For AlGaO3 (R-3), we ask which biaxial strain in the (0001) plane gives an in-plane stress of 3.9 GPa, with a tolerance of 0.7 GPa, and answer it with MACE-MPA-0 runs in MACE. Runs can be performed at -1.5, -0.75, +0.75 and +1.5 %, but not at any intermediate setting.

Our first run is at -0.75 % and gives -3.7 GPa.

The result so far is too low. Since more stretching needs more tensile stress, we move to +0.75 %, which gives 3.6 GPa.

That result meets the target of 3.9 GPa within the tolerance, and we stop after two runs.